The aim is to find the pressure at which the volume per atom of SrTi2PbO6 (I-42m) reaches 11.14 Å³, to within 0.04 Å³. Calculations with PBEsol in GPAW 26.7.0 are used for this. The available settings are limited to 0, 4, 8, 12 and 16 GPa.

A first run at 12 GPa yields 11.29 Å³. 16 GPa is chosen next because the value is too high and pressure lowers the volume per atom. It gives 11.11 Å³. That meets the target of 11.14 Å³ within the tolerance, and the search stops after two runs. For exactly 11.14 Å³, interpolation between the runs gives a setting of about 15.33 GPa.